The task is to find, among 11 crystals that contain tin, one with a volume per atom of 19.120 Å³ ± 0.500 Å³. Candidates are calculated one after another with r2SCAN in VASP. The following table lists the candidates with their mean atomic mass, which is known beforehand.

| candidate | structure | mean atomic mass (u) |
|---|---|---|
| Si3GeSnC | Cm | 47.9 |
| Ni6MoSn | Pmm2 | 70.9 |
| Ti2SnPb3O9 | Pm | 65.3 |
| Cd2SnSe2S | I4mm | 88.9 |
| SnPb2SeS2 | Imm2 | 112.7 |
| PrLuSn6 | P4/mmm | 128.5 |
| CdSnAs2 | Aem2 | 95.2 |
| Ba2TiSnO6 | P4mm | 53.7 |
| Cu2ZnSnSe4 | I-42m | 78.4 |
| Si13Sn | R3 | 34.6 |
| Ge3SnS4 | C2/m | 58.1 |

The choice of candidates is guided by a trend seen in earlier results for crystals that contain tin: where the mean atomic mass is higher, the volume per atom is mostly larger as well. The first run is for PrLuSn6 and gives 25.953 Å³. The value is too high. We move to a lower mean atomic mass and take CdSnAs2 (95.2 u), which gives 28.555 Å³. With CdSnAs2 the value moved away from the target, contrary to the rule of thumb. The mean atomic mass evidently does not decide everything, and the search goes on. Since the value is too high, the next crystal should have a lower mean atomic mass. The choice is Si3GeSnC, at 47.9 u, and it yields 18.924 Å³. The result matches the target of 19.120 Å³ within the tolerance, and this crystal is the one sought. The search ends after three runs.